**Screening of films that contain arsenic for a target ionisation energy**

Question: which of 14 films that contain arsenic has an ionisation energy of 4.77 eV, within 0.04 eV? The ionisation energy is calculated with PBE in VASP, one candidate at a time.

Values of the mean nearest-neighbour distance from earlier calculations are given for each candidate in the table below.

```
candidate          crystal structure                    film  mean nearest-neighbour distance (Å)
Al2Ga2AsP3(010)                   Cm                   9.8 Å                                2.367
Bi4AsTe4I(010)                  C2/m                   8.7 Å                                2.910
AlGa4SbAs4(100)                 Imm2                   8.3 Å                                2.493
Ga3SbAs2(010)                   Imm2                  12.5 Å                                2.520
In3AsP2(100)                   I-4m2                   4.3 Å                                2.533
Al6SbAs4P(010)                    Cm                  12.3 Å                                2.451
AlAs(110)                zinc blende                  22.3 Å                                2.471
Al2Ga4Sb4AsP(010)                  –   9 Å, P at the surface                                2.554
Ga2AsP(11-20)                      –  8 Å, As at the surface                                2.382
AlGaBiAs(11-20)                  R3m                  10.8 Å                                2.555
InAs(110)                zinc blende                  13.1 Å                                2.663
Al4SbAsP2(11-20)                 R3m                   4.1 Å                                2.383
AlIn2AsP2(11-20)                P3m1                   8.3 Å                                2.475
Al2InSb2As(010)                   Cm                   8.7 Å                                2.580
```

In earlier results for films that contain arsenic, mean nearest-neighbour distance and ionisation energy mostly move in opposite directions, with a larger mean nearest-neighbour distance corresponding to a lower ionisation energy. Candidates are chosen accordingly. The first candidate is Ga3SbAs2(010). Its ionisation energy comes out as 4.56 eV. Below target, so the next choice is Al6SbAs4P(010), with a smaller mean nearest-neighbour distance of 2.451 Å. It yields 5.17 eV. The straight line through the two latest results reaches the target near a mean nearest-neighbour distance of 2.496 Å. The nearest candidate left is AlGa4SbAs4(100), at 2.493 Å, which gives 4.75 eV. This is within the tolerance of the target, so this crystal is the one sought.